## Finding the share of N replaced by C that gives AlN (wurtzite) the wanted gap between filled and empty levels

I looked for the share of N replaced by C that brings the gap between filled and empty levels of AlN (wurtzite) to 0.2 eV, within 0.2 eV, using r2SCAN in VASP. Only 0, 4.17, 6.25 and 12.5 % are available as settings for the runs, so intermediate values can't be checked directly.

At 6.25 %, the first calculation comes out at 0.9 eV. The value is above the target, but a single run doesn't show the direction. A second run at 12.5 % gives 0.1 eV.

That's within the tolerance, so the search is done. Between the calculated settings, interpolation puts exactly 0.2 eV at around 11.72 %.